Finding a crystal with a given minimum direct gap among crystals of three elements

The task is to find, among 13 crystals of three elements, one whose minimum direct gap equals 5.84 eV within 0.20 eV. Calculations with GLLB-SC in GPAW 26.7.0 are done one candidate at a time. The crystal structures had been relaxed beforehand with PBEsol. We already know the mean atomic mass of all candidates. It is listed below.

| candidate | structure | mean atomic mass (u) |
|---|---|---|
| Ga2SeS2 | Cc | 57 |
| Sr2SnO4 | I4/mmm | 51 |
| LiMgSb | half-Heusler | 51 |
| NaSbSe2 | R-3m | 76 |
| Si4SnC5 | I-4 | 29 |
| GeSnO4 | Pmn2_1 | 43 |
| Ge3SnO8 | Immm | 39 |
| MgRh2O4 | spinel | 42 |
| NaAuO2 | Cmcm | 63 |
| MgZnO2 | P4/mmm | 30 |
| Al3GaO6 | Pm | 25 |
| Ti3SnSe8 | P-4 | 75 |
| Ca2PI | R-3m | 60 |

For crystals of three elements, earlier results indicate that the mean atomic mass and the minimum direct gap tend to move in opposite directions. This informs which candidate to try.

First, Ti3SnSe8 is calculated. Its minimum direct gap is 1.80 eV.

The value is too low. A lower mean atomic mass is called for, so Al3GaO6 comes next (25 u). The result is 6.00 eV.

The search is complete after two runs. This is the crystal sought.